The question was which of these 12 crystals of space group Pm has a density of 5.049 g/cm³, give or take 0.400 g/cm³. I ran the candidates one by one with PBEsol in VASP 6.6.1.

For guidance I used the mean atomic mass, which is known for all of them:

\begin{tabular}{lr}
\hline
candidate & mean atomic mass (u) \\
\hline
Y2GaBSb4 & 93 \\
CdGeS2 & 62 \\
HfRuN & 98 \\
ZrNbPd2Si4 & 64 \\
Al4As3P & 45 \\
CaZn2CdO4 & 43 \\
Pd2Ir2Si3Ge & 94 \\
Ni2Ir2Si3Ge & 82 \\
Y2Br3Cl3 & 65 \\
Pt2Ir2Si3Ge & 116 \\
InCuAgSn & 101 \\
K2La2Si3CO12 & 32 \\
\hline
\end{tabular}

Earlier results help here. For crystals of space group Pm, those with a higher mean atomic mass mostly show a higher density. So the mean atomic mass guides the search.

First up was InCuAgSn. The result was 8.603 g/cm³. That is too high, so I picked a crystal with a lower mean atomic mass: Ni2Ir2Si3Ge, at 82 u. It gave 10.266 g/cm³. The rule of thumb failed for Ni2Ir2Si3Ge. Its result moved away from the target, so mean atomic mass doesn't decide everything. The search went on. Since the value exceeds the target, the search moves to a lower mean atomic mass. CaZn2CdO4, at 43 u, gives 5.292 g/cm³. That matches 5.049 g/cm³ within the tolerance. This is the one. It took three runs.